## Searching crystals that contain iron for a target volume per atom

The aim is to find, among 12 crystals that contain iron, a crystal whose volume per atom is 17.22 Å³ within 0.30 Å³. Each candidate is calculated in turn with r2SCAN in VASP 6.6.1.

Known for all candidates is the mean atomic mass, listed here:

| candidate | structure | mean atomic mass (u) |
|---|---|---|
| Fe2Se3O9 | P6_3/m | 35.19 |
| CrFeNiPt | Pmm2 | 90.40 |
| FeCu2SnSe4 | I-42m | 77.19 |
| FeGePb | P4/mbm | 111.89 |
| FePd | P4/mmm | 81.13 |
| LaFeBi2O6 | R3 | 70.87 |
| Fe2MoB4 | Immm | 35.84 |
| CaFeAsF | P4/nmm | 47.46 |
| VFeBi | half-Heusler | 105.26 |
| LaFe2Ge2 | I4/mmm | 79.17 |
| Mg2Fe3Co3C2 | P-4m2 | 41.70 |
| FeRu2Si | Heusler | 71.52 |

Earlier results for crystals that contain iron link mean atomic mass and volume per atom: where the mean atomic mass is higher, the volume per atom is mostly larger. This rule guides the search.

The first calculation, for LaFeBi2O6, gives 14.96 Å³.

Since the value is too low, CrFeNiPt follows, with its higher mean atomic mass of 90.40 u. The result is 12.88 Å³.

Contrary to the rule of thumb, CrFeNiPt lands further from the target. Mean atomic mass alone does not decide the outcome, and the search continues. Since the value is too low, FeGePb follows, with its higher mean atomic mass of 111.89 u. The result is 18.96 Å³.

Linear estimate from the last two results: a mean atomic mass of about 105.74 u. The closest remaining candidate is VFeBi, at 105.26 u, giving 17.06 Å³.

VFeBi meets the target with 17.06 Å³, after four runs.